The aim was to find the biaxial strain in the (001) plane that brings the density of BaZrO3 (cubic perovskite) to 6.439 g/cm³, within 0.010 g/cm³. The calculations used rigid-ion Morse in LAMMPS. The calculations are limited to -2.25, -1.5, -0.75 and 0 %.

The initial run at 0 % resulted in 6.215 g/cm³. So far the result is too low. It is known that stretching a crystal usually lowers its density. The search therefore moves to -0.75 %. There the value is 6.288 g/cm³.

From the last two runs, a linear estimate puts the target at about -2.30 %. The run at the nearest setting, -2.25 %, yielded 6.435 g/cm³. This meets the tolerance. In total, the search required three runs.